### Selection among antimony-doped crystals by maximum gap near the Fermi level

Which of 12 antimony-doped crystals has a maximum gap near the Fermi level of 1.6 eV within 0.1 eV? Candidates are calculated one at a time with PBEsol in the unnamed code.

For each candidate, distance to the site's neighbours is already available from earlier calculations:

```
candidate    crystal structure                             defect  mean distance to neighbours (Å)
IrSnSe                  P2_1/c         Sb-doped, cell of 36 atoms                             2.65
HfPbO3                    Pbam         Sb-doped, cell of 40 atoms                             2.45
Zn5Be2Se3S4                R3m         Sb-doped, cell of 42 atoms                             2.47
Al2SiGeO7                   Cm         Sb-doped, cell of 44 atoms                             1.95
In2CdTe4                   I-4         Sb-doped, cell of 35 atoms                             2.98
ZrTiSe4                      –  Sb-doped, sheet, cell of 36 atoms                             2.90
ZrO2                    Pca2_1         Sb-doped, cell of 48 atoms                             2.21
MgZnCd2Te4                Amm2         Sb-doped, cell of 32 atoms                             2.72
CdSe               zinc blende         Sb-doped, cell of 32 atoms                             2.79
SiSn               zinc blende         Sb-doped, cell of 32 atoms                             2.63
InGaZnO4                   R3m         Sb-doped, cell of 28 atoms                             2.27
FePI                    Pmn2_1         Sb-doped, cell of 24 atoms                             2.48
```

For antimony-doped crystals, earlier results show that those with a larger distance to the site's neighbours mostly have a smaller maximum gap near the Fermi level. The next candidate is chosen on this basis.

The first candidate is Sb-doped In2CdTe4, with a maximum gap near the Fermi level of 0.7 eV. Since the value falls short of the target, Sb-doped SiSn is chosen next for its smaller distance to the site's neighbours of 2.63 Å. Result: 0.2 eV. Against the rule of thumb, Sb-doped SiSn moved the result away from the target. The distance to the site's neighbours does not determine the outcome alone. The search goes on. To raise the value, a crystal with a smaller distance to the site's neighbours is taken: Sb-doped Al2SiGeO7, at 1.95 Å. Its result is 1.6 eV. This is the crystal sought, and the search ends.